# Screening crystals that contain aluminium for a given minimum direct gap

I went looking among 9 crystals that contain aluminium for one with a minimum direct gap of 3.126 eV (tolerance 0.100 eV), running VASP with revPBE+D3(BJ) on one candidate after another. Before these calculations I had relaxed the crystal structures with PBE. For guidance I used the known mean atomic mass of each candidate, given in this table.

| candidate | mean atomic mass (u) |
|---|---|
| AlP (zinc blende) | 28.98 |
| AlCuTe2 (I-42d) | 86.43 |
| Al2GaBN4 (Pm) | 23.82 |
| AlGaCu2O4 (P-3m1) | 35.97 |
| NaLiAl2O4 (Pc) | 18.49 |
| AlInAs2 (R3m) | 72.91 |
| Al2GaSb3 (P3m1) | 81.49 |
| AlBAs2 (R3m) | 46.91 |
| GaAlAs2 (R3m) | 61.64 |

I chose with one rule in mind: for crystals that contain aluminium, earlier results show the mean atomic mass and the minimum direct gap mostly move in opposite directions, so a higher mean atomic mass points to a smaller minimum direct gap. The first crystal I calculated was NaLiAl2O4, which gave 4.520 eV. That was too high. I tried AlBAs2 next, with a mean atomic mass of 46.91 u, which is higher, and found 0.465 eV. A straight line through the last two results puts the target at a mean atomic mass of about 28.26 u. Of the crystals left, AlP comes nearest (28.98 u), and it gave 3.190 eV. So this is the crystal I was looking for, and I stopped after three runs.